Finding the strain along [1-100] under uniaxial stress that gives BN (P6_3/mmc) a chosen band gap

At which strain along [1-100] under uniaxial stress does the band gap of BN (P6_3/mmc) reach 3.444 eV within 0.005 eV? Determined by calculations with rev-vdW-DF2 in VASP. Calculations can be run at -1, 0, +1 and +2 % and at no other settings.

First run at 0 % gives 3.487 eV. Too high. One run does not show which way to go, so a second run at +1 %: 3.446 eV. The search is complete after two runs, as this result lies within tolerance.